The aim was to find the biaxial strain in the (100) plane for which the mean nearest-neighbour distance of WSi2 (I4/mmm) equals 2.56 Å within 0.01 Å. All runs used PET-OMat-S in UPET 0.3.1. Calculations are available only at the following settings: -2.25, -1.5, -0.75 and 0 %.

We began at 0 %, which yields 2.61 Å.

Because stretching a crystal usually moves its atoms apart, a value that is too high indicates on which side the target lies. The next run was therefore made at -0.75 % and yielded 2.59 Å.

The last step went in the right direction but not far enough, so the next run was made further on, at -2.25 %. It gives 2.56 Å.

The search concludes at -2.25 %, whose value of 2.56 Å meets the target.